Target for Si2GeSnO8 (P1): a transverse strain of −0.12 %, within 0.02 %. I change the strain along [100] under uniaxial stress and calculate each setting with r2SCAN in the unnamed plane-wave code. I can only run the calculations at -2, -1, +1 and +2 %.

At +2 % the result is −0.17 %. So far the result is too low. I know that a crystal that is stretched in one direction usually shrinks across it, so the next setting to try was −1 %. It gave 0.08 %. The last two runs, joined by a straight line, point to about +1.4 %. The closest I can take is +1 %, which gives −0.09 %. End of search, no setting found. The results for the neighbouring settings +1 % and +2 % bracket −0.12 %, yet both miss the tolerance. Best is +1 %, giving −0.09 %. By linear interpolation the target would sit near +1.4 %.